Among 10 films that contain platinum, the one sought has a density of states near the Fermi level of 0.27 states/eV per atom, allowing 0.04 states/eV per atom. Its density of states near the Fermi level is obtained candidate by candidate with r2SCAN in VASP 6.6.1. Known values of the mean nearest-neighbour distance from earlier calculations are collected for all candidates here.

| candidate | crystal structure | film | mean nearest-neighbour distance (Å) |
|---|---|---|---|
| PdPt(110) | P4/mmm | 17.5 Å | 2.7450 |
| TaPt3(100) | Pmmn | 4.6 Å | 2.6128 |
| CoPtO2(11-20) | R-3m | 5.6 Å | 1.8849 |
| Al2Pt(110) | antifluorite | 8.3 Å | 2.4938 |
| Pt2Si(10-10) | P-62m | 11.2 Å | 2.4052 |
| Ag2Pt3(001) | C2/m | 9.0 Å | 2.7299 |
| Ag3Pt(311) | – | 10 Å, Pt at the surface | 2.7414 |
| NiPtRu2(110) | Pmmm | 4.3 Å | 2.5154 |
| Pt2Mo(001) | Immm | 12.4 Å | 2.7161 |
| TiPtGe2(110) | Pmc2_1 | 8.9 Å | 2.5107 |

In earlier results for films that contain platinum, crystals whose mean nearest-neighbour distance is larger mostly had a higher density of states near the Fermi level. The search follows this rule within the family.

Pt2Mo(001) comes first. Its density of states near the Fermi level is 0.83 states/eV per atom. Too high a value calls for a smaller mean nearest-neighbour distance. The candidate Pt2Si(10-10), with 2.4052 Å, is calculated next and gives 0.26 states/eV per atom. This is the crystal the search was looking for, found after two runs.